# On the choice of biaxial strain in the (100) plane for a given mean nearest-neighbour distance of Cd3HgSe4 (Pm)

The question addressed is which biaxial strain in the (100) plane brings the mean nearest-neighbour distance of Cd3HgSe4 (Pm) to 2.6048 Å, within 0.0020 Å. Answers are obtained from LDA calculations carried out in CP2K. Calculations are available only at the following settings: -3.6, -2.4, -1.2 and 0 %.

At 0 %, the initial calculation yields 2.6170 Å. The result up to this point is too high. Given that stretching a crystal usually moves its atoms apart, the setting -2.4 % is examined next. It gives 2.5944 Å. The last two results, joined by a straight line, point to about -1.3 %. Calculation at the nearest available setting, -1.2 %, returns 2.6051 Å. With this result inside the tolerance, the search is complete after three runs.